**Choice of biaxial strain in the (010) plane for a required band gap in ZnSiN2 (Pna2_1)**

For ZnSiN2 (Pna2_1), which biaxial strain in the (010) plane gives a band gap of 4.80 eV within 0.01 eV? Calculations with HSE06@PBE in GPAW answer this. All geometries come from a prior relaxation with r2SCAN. Results can be obtained only for 0, +0.8, +1.6 and +2.4 %.

The first run is at 0 %. It gives 4.87 eV. Run one was made at an extreme setting and came out too high. That leaves settings on one side only. +1.6 % is next, with a result of 4.70 eV. By a straight line through the last two results, the target lies at about +0.66 %. Closest setting: +0.8 %. It gives 4.80 eV. The result is close enough to 4.80 eV. The search ends here, after three runs.